We looked for a crystal among 12 films with (101) faces whose work function is 4.89 eV, with a tolerance of 0.06 eV. Each candidate was calculated in turn with PBEsol in VASP.

The table below lists the mean nearest-neighbour distance of each candidate, taken from earlier calculations.

```json
[
  {"candidate": "Hf2Ge(101)", "crystal structure": "I4/mcm", "film": "6.1 Å", "mean nearest-neighbour distance (Å)": 2.7242},
  {"candidate": "FeO(101)", "crystal structure": "P4_2/mmc", "film": "4.8 Å", "mean nearest-neighbour distance (Å)": 1.8647},
  {"candidate": "RbFe2As2(101)", "crystal structure": "I4/mmm", "film": "3.6 Å", "mean nearest-neighbour distance (Å)": 2.5377},
  {"candidate": "TlNi2S2(101)", "crystal structure": "–", "film": "7 Å, S at the surface", "mean nearest-neighbour distance (Å)": 2.2972},
  {"candidate": "SrNi2Ge2(101)", "crystal structure": "I4/mmm", "film": "7.7 Å", "mean nearest-neighbour distance (Å)": 2.4187},
  {"candidate": "CuIr2(101)", "crystal structure": "I4/mcm", "film": "3.5 Å", "mean nearest-neighbour distance (Å)": 2.4823},
  {"candidate": "Ag3SeO2(101)", "crystal structure": "–", "film": "8 Å, Se at the surface", "mean nearest-neighbour distance (Å)": 2.1342},
  {"candidate": "KFe2As2(101)", "crystal structure": "I4/mmm", "film": "3.6 Å", "mean nearest-neighbour distance (Å)": 2.5089},
  {"candidate": "TlCu2S2(101)", "crystal structure": "I4/mmm", "film": "3.6 Å", "mean nearest-neighbour distance (Å)": 2.3477},
  {"candidate": "Co10B3C2(101)", "crystal structure": "–", "film": "8 Å, C at the surface", "mean nearest-neighbour distance (Å)": 1.9933},
  {"candidate": "Ni2B(101)", "crystal structure": "I4/mcm", "film": "8.0 Å", "mean nearest-neighbour distance (Å)": 2.0358},
  {"candidate": "Zr2Fe(101)", "crystal structure": "I4/mcm", "film": "8.3 Å", "mean nearest-neighbour distance (Å)": 2.5113}
]
```

For films with (101) faces, a larger mean nearest-neighbour distance usually goes along with a smaller work function, based on earlier results. This helped us choose the next candidate.

The first candidate is KFe2As2(101), and its work function comes out as 4.36 eV. The value is below the target, so we picked TlNi2S2(101), which has a smaller mean nearest-neighbour distance (2.2972 Å). Its result is 4.85 eV. That is close enough, so this is the one.